This section determines the share of As replaced by P at which the lattice parameter c of Ga2SbAs (P3m1) reaches 6.875 Å, within 0.006 Å, using PBE calculations in VASP. Runs can be carried out at 0, 33.3, 66.7 and 100 %, and at no other setting.

The opening run is made at 33.3 % and gives 6.918 Å. The value is above the target, but one result cannot show how the setting should change. A second run at 0 % gives 6.964 Å. A straight line through the last two runs reaches the target at about 64 %. The nearest available setting is 66.7 %, which gives 6.875 Å. The result therefore matches the target of 6.875 Å within the tolerance, and no further runs are needed.